**Searching crystals of space group I-4 that contain selenium for a chosen Grüneisen parameter**

The search covers 12 crystals of space group I-4 that contain selenium. Its aim is a Grüneisen parameter of 0.52, within 0.01. Each step is one calculation with PET-OMAD-S in UPET.

Earlier calculations give the Debye temperature of each candidate. The table lists these values.

```
candidate   elastic Debye temperature (K)
ZnGaInSe4                           226.8
In2HgSe4                            176.3
Al2CdSe4                            236.7
AlGaCu2Se4                          272.5
Ga2HgSe4                            200.3
Sc2CdSe4                            147.2
Ga2CdSe4                            218.0
In2CdSe4                            185.3
AlInCdSe4                           206.1
ZnIn2Se4                            201.0
GaInCu2Se4                          236.6
ZnAlGaSe4                           267.5
```

Among crystals of space group I-4 that contain selenium, a higher Debye temperature mostly goes with a larger Grüneisen parameter. This rule comes from earlier results. It is used to pick the next candidate.

Candidate one is Ga2CdSe4. The calculated value is 0.62. This is above the target. The next candidate should have a lower Debye temperature. The choice is AlInCdSe4 (206.1 K), which gives 0.62. The target is lower. Hence Ga2HgSe4 is tried, whose Debye temperature is lower at 200.3 K. Its value is 0.67. The result for Ga2HgSe4 moved away from the target. This runs against the rule of thumb. So the Debye temperature is not all that counts. The search goes on. A crystal with a lower Debye temperature is required because the result lies above the target. In2CdSe4, with a Debye temperature of 185.3 K, is calculated next and gives 0.63. The value is too high. The search moves to a lower Debye temperature. For In2HgSe4, with 176.3 K, the result is 0.52. This crystal meets the target of 0.52. The search ends here.